**Finding the biaxial strain in the (010) plane at which BaZrS3 (Pnma) reaches a wanted minimum direct gap**

This search targets a minimum direct gap of 1.523 eV (within 0.030 eV) for BaZrS3 (Pnma), varying the biaxial strain in the (010) plane. All runs use HSE06@PBE in GPAW 26.7.0. All structures had been relaxed with PBE before these calculations. Runs can be performed at -4.5, -3, -1.5 and 0 %, but not at any intermediate setting.

At 0 %, the first result is 2.115 eV.

A value that is too high at an end setting leaves only one direction open. Moving that way, we try -1.5 % next and find 2.036 eV.

Not far enough yet. Continuing to -3 % gives 1.877 eV.

The trend is right but the step was too short, so we run at -4.5 % and get 1.542 eV.

This is within the tolerance, so the search ends here after four runs.